The task is to set the pressure so that the change in volume per atom of CaSnCl4 (P4/nmm) is -12.3 %, give or take 0.4 %. We use rev-vdW-DF2 calculations in VASP. Only the following settings are possible for the runs: 1, 2, 3 and 4 GPa.

We start at 1 GPa. The result is -4.2 %. The search started at one end of the range, and the result was too high. That leaves only the settings on one side. I chose 3 GPa for the next run. The result was -10.0 %. Fitting a straight line to the last two runs, we expect the target at about 3.8 GPa. We run at 4 GPa, as close as we can get. The result is -12.2 %. That is close enough to the target of -12.3 %. The search stops here.

Every run from the steps above appears in the table below, with the first run at the top.

```
pressure (GPa),change in volume (%)
1,-4.2
3,-10.0
4,-12.2
```